A crystal with the wanted effective electron mass among crystals that contain cadmium

The task is to find, among 13 crystals that contain cadmium, one with an effective electron mass of 0.11 mₑ within 0.01 mₑ. The effective electron mass is calculated with r2SCAN in VASP, candidate by candidate.

Earlier calculations give the following minimum direct gap for the candidates:

```
candidate       structure  minimum direct gap (eV)
Cs2CdSeSO6            R3m                     4.05
Cd3HgTe4              R3m                     0.51
MgCdO2              I-42d                     1.67
ZnBe5Cd3Hg3S12       P31m                     1.20
MgBeCd2Te4           P3m1                     1.74
MgCd2Se3             P3m1                     1.52
MgZn8CdSe10          P3m1                     1.54
Zn2CdHgTe4             Cm                     0.81
MgZnCd4Te6             Cm                     1.43
Mg4CdS5               R3m                     2.84
MgCd5S6              P31m                     1.97
MgCd2Se3           Cmc2_1                     1.74
Sc3ZnGaCdO8           R3m                     3.23
```

Earlier results for crystals that contain cadmium show that those with a larger minimum direct gap mostly have a larger effective electron mass. This guides the choice.

The first candidate is MgZn8CdSe10, with an effective electron mass of 0.14 mₑ.

Since the value is too high, we pick MgZnCd4Te6, whose minimum direct gap is smaller at 1.43 eV. The result is 0.11 mₑ.

This is the crystal that was looked for, and the search ends.